**Finding the strain along [001] under uniaxial stress that gives Ni3P (I-4) the wanted transverse strain**

The question was at which strain along [001] under uniaxial stress the transverse strain of Ni3P (I-4) reached −0.834 %, within 0.090 %. I answered it with calculations using r2SCAN in VASP. The calculations could only be run at -2.4, -1.2, +1.2 and +2.4 %.

The starting point was −2.4 %, and the run there gave 0.967 %. The result so far was too high, and a crystal that is stretched in one direction usually shrinks across it. That pointed to +1.2 % as the next setting, which gave −0.444 %. Drawing a straight line through the last two results put the target at roughly +2.2 %, so I ran the closest available setting, +2.4 %. It gave −0.880 %. That was within the tolerance of the target, so the search stopped there.